### Searching crystals of space group Pmc2_1 that contain oxygen for a wanted effective electron mass

The task: find, among 13 crystals of space group Pmc2_1 that contain oxygen, one with an effective electron mass of 1.55 mₑ, to within 0.05 mₑ. Each candidate is calculated separately with PBEsol in VASP.

Each candidate's band gap has been calculated before. The values are listed below.

| candidate | band gap (eV) |
|---|---|
| HgSiH2O4 | 0.8 |
| SrSc2HfO6 | 3.8 |
| LiInSnO4 | 0.3 |
| MgZn3O4 | 1.2 |
| ZnCdSnO4 | 0.7 |
| ZnCdSiO4 | 1.5 |
| BaSc2HfO6 | 3.5 |
| ZnAlNO | 1.9 |
| MgAlNO | 2.7 |
| ZnCdGeO4 | 1.0 |
| BaTi2PbO6 | 2.1 |
| Cd2AgBiO4 | 0.6 |
| HfTiO4 | 2.8 |

In crystals of space group Pmc2_1 that contain oxygen, band gap and effective electron mass mostly rise together: a larger band gap goes with a larger effective electron mass. Earlier results show this, and we use it here.

1. We calculate Cd2AgBiO4 first. It gives 0.69 mₑ.
2. Too low. We move to a larger band gap and pick HfTiO4, whose band gap is 2.8 eV. This gives 1.55 mₑ.

This is the crystal we wanted. It took two runs.